We search for the biaxial strain in the (001) plane that sets the mean nearest-neighbour distance of SrHfTiPbO6 (Pmmm) to 2.119 Å within 0.003 Å. Each run uses PBEsol in VASP 6.6.1. Calculations are available only at -3, -1.5, 0, +1.5 and +3 %.

Our first run uses 0 % and returns 2.140 Å. The current result is too high. It is known that stretching a crystal usually moves its atoms apart. This points to -1.5 %, which yields 2.120 Å. It matches 2.119 Å within the tolerance. The search ends after two runs.